We search 8 crystals that contain bismuth for a crystal with a minimum direct gap of 1.955 eV, accepting deviations up to 0.070 eV. Each candidate is calculated separately with TM in VASP. Earlier calculations provide the volume per atom for every candidate, and these values are collected in the table below.

| candidate | volume per atom (Å³) |
|---|---|
| Sn2Bi2O7 (Fd-3m) | 13.8 |
| Si2Bi2O7 (Fd-3m) | 11.0 |
| LuAl2BiO6 (P4/mmm) | 10.2 |
| BiFeO3 (R3c) | 12.2 |
| BiO2 (C2/c) | 14.1 |
| Ge2Bi2O7 (Fd-3m) | 12.1 |
| Pb2Bi2O7 (Fd-3m) | 14.9 |
| Cs2AgBiBr6 (Fm-3m) | 35.4 |

For crystals that contain bismuth, earlier results indicate that a larger volume per atom mostly comes with a smaller minimum direct gap, so the next candidate is picked accordingly. For LuAl2BiO6, with which the search opens, the result is 3.176 eV. The result is above the target, so we continue with Pb2Bi2O7, a candidate with a larger volume per atom (14.9 Å³), and obtain 1.957 eV. With this value inside the tolerance, the crystal sought has been found, and the search ends after two runs.